Problem: which of 13 point defects in crystals that contain phosphorus has a change in volume per atom of 0.43 % within 0.10 %? The change in volume per atom is calculated one candidate at a time with r2SCAN+rVV10 in the unnamed plane-wave code.

The table lists the distance to the site's neighbours of each candidate as obtained in earlier calculations.

| candidate | crystal structure | defect | mean distance to neighbours (Å) |
|---|---|---|---|
| In7As4P3 | R3 | Se-doped, cell of 28 atoms | 2.74 |
| Ga6P5N | Cm | Zn-doped, cell of 36 atoms | 2.14 |
| Ga3InP4 | Amm2 | Mg-doped, cell of 32 atoms | 2.45 |
| AlInB2P4 | Amm2 | Si-doped, cell of 32 atoms | 2.27 |
| Al3Ga4As5P2 | R3m | Fe-doped, cell of 42 atoms | 2.41 |
| Al2Ga2As3P | R3m | Ge-doped, cell of 32 atoms | 2.45 |
| CdGeP2 | I-42d | Ti-doped, cell of 32 atoms | 2.47 |
| In3AgP2Se2 | P-4m2 | Tl-doped, cell of 32 atoms | 2.60 |
| Ga2In6As7P | Pm | Si-doped, cell of 32 atoms | 2.40 |
| Cu2AgPS4 | I-42m | Hg-doped, cell of 32 atoms | 2.64 |
| CaP | P-62m | Sn-doped, cell of 36 atoms | 2.50 |
| BP | R3m | O-doped, cell of 50 atoms | 1.56 |
| Ga3B4P7 | I-4m2 | 16.7% Ge | 2.30 |

Among point defects in crystals that contain phosphorus, a larger distance to the site's neighbours has in earlier results mostly gone with a larger change in volume per atom. The choice of candidates follows this rule. Run 1: O-doped BP, −2.77 %. Since the value lies below the target, Zn-doped Ga6P5N is chosen for its larger distance to the site's neighbours of 2.14 Å. It yields −0.26 %. A linear estimate gives about 2.30 Å for the distance to the site's neighbours required. Among the candidates not yet calculated, Ga3B4P7 with 16.7% Ge is closest at 2.30 Å. Its result is −0.32 %. For Ga3B4P7 with 16.7% Ge the value departs from the target against the expected trend. Factors other than the distance to the site's neighbours evidently contribute, and the search proceeds. Since the value lies below the target, Mg-doped Ga3InP4 is chosen for its larger distance to the site's neighbours of 2.45 Å. It yields −0.52 %. The result for Mg-doped Ga3InP4 moved away from the target, contrary to the rule of thumb, so the distance to the site's neighbours does not determine the outcome alone. The search continues. Since the value lies below the target, Tl-doped In3AgP2Se2 is chosen for its larger distance to the site's neighbours of 2.60 Å. It yields 0.39 %. With this result the crystal matches the target of 0.43 % within the tolerance, and the search stops.